The aim here is to find the strain along [0001] under uniaxial stress at which HfSiC2 (P3m1) attains a density of 7.354 g/cm³, to within 0.005 g/cm³. The answer comes from calculations with PBEsol, run in Quantum ESPRESSO. Calculations are available only at the following settings: -2, -1, 0, +1 and +2 %.

The search begins at -2 %, where the result is 7.437 g/cm³. It is well established that stretching a crystal usually lowers its density. As the current result was too high, the setting -1 % was the sensible next choice, and it returned 7.413 g/cm³. On a linear estimate from the last two runs, the target lies near +1.5 %. The nearest setting on offer is +1 %, with a result of 7.365 g/cm³. That moved in the right direction, though not sufficiently. Continuing to +2 % yields 7.340 g/cm³. No setting met the target. The results at +1 % and +2 %, which are neighbouring settings, bracket 7.354 g/cm³, yet neither lies within the tolerance. The closer of the two is +1 %, at 7.365 g/cm³, and a straight-line interpolation between them reaches the target near +1.4 %.